### A target minimum direct gap among crystals of space group I-4

The search covers 10 crystals of space group I-4, looking for a minimum direct gap of 8.40 eV give or take 0.20 eV. Each candidate is calculated in turn, with rSCAN in VASP 6.6.1.

From earlier calculations, the candidates have the following values of volume per atom.

```
candidate	volume per atom (Å³)
AlGaCu2Se4	21.697
TiSiO4	20.465
BNO4	7.987
BPO4	10.470
BSbO4	13.106
SiGeO4	15.369
Si4Ge5Sn	22.675
SnSiO4	17.836
SiPbO4	17.819
BAsO4	11.441
```

In earlier results for crystals of space group I-4, the minimum direct gap was mostly smaller where the volume per atom was larger. This rule, limited to crystals of space group I-4, informs the selection.

The search starts with SiPbO4, whose minimum direct gap comes out at 2.64 eV.

Too low. The next candidate should have a smaller volume per atom, so BPO4 (10.470 Å³) is tried. It gives 8.46 eV.

This crystal is the one sought. The search is complete after two runs.